Aim of this experiment: find the share of Ag replaced by Pt that brings the lattice parameter b of Ag2Au (C2/c) to 8.629 Å (tolerance 0.008 Å). Method: PBEsol, as implemented in CP2K. In this protocol, the allowed settings are fixed to 0, 25, 50, 75 and 100 %. Intermediate settings cannot be run.

The first run, at 75 %, gives 8.502 Å. That is too low. With one run we cannot tell which way to go, so a second run is made at 50 %. It gives 8.548 Å. A straight line through the two latest points gives about 6 %. We run the nearest available setting, 0 %, and get 8.626 Å. This lies within the tolerance around the target of 8.629 Å, so the search ends after three runs.